Among crystals of space group Imm2, one with the right transverse speed of sound

The goal is a crystal with a transverse speed of sound of 1.635 km/s, within 0.070 km/s, from a pool of 11 crystals of space group Imm2. Calculations with SevenNet-0, run in SevenNet 0.13.0, check the candidates one by one. The table shows the mean nearest-neighbour distance for every candidate, taken from earlier calculations.

```
candidate       mean nearest-neighbour distance (Å)
NaLi2Lu3Rh3Sb3                                 2.83
TaNbAsP                                        2.56
Cd2HgSe3                                       2.70
FeCoPt                                         2.56
HfTiRuN3                                       2.08
ZrTiNbN3                                       2.20
SrCaRu2O6                                      2.08
TaNb3N4                                        2.18
Cd2HgS3                                        2.58
Nb2PbS                                         2.57
Cd2HgTe3                                       2.87
```

Earlier results for crystals of space group Imm2 show that those with a larger mean nearest-neighbour distance mostly have a lower transverse speed of sound. This guides the choice of the next candidate.

For TaNb3N4, the first candidate, the result is 3.099 km/s.

Since the result is too high, the search turns to Cd2HgSe3, whose mean nearest-neighbour distance is larger at 2.70 Å. Its result is 1.391 km/s.

The last two results, taken along a straight line, suggest a mean nearest-neighbour distance of about 2.63 Å. Among the remaining candidates, Cd2HgS3 with 2.58 Å lies closest. Its result is 1.348 km/s.

The value for Cd2HgS3 moves the wrong way, showing that more than mean nearest-neighbour distance matters. The search carries on. Since the result is too low, the search turns to TaNbAsP, whose mean nearest-neighbour distance is smaller at 2.56 Å. Its result is 2.559 km/s.

The result is too high. Aiming lower, we pick a candidate with a larger mean nearest-neighbour distance, namely Nb2PbS with 2.57 Å, and obtain 1.676 km/s.

That is close enough to the target to end the search, after five runs, with this crystal.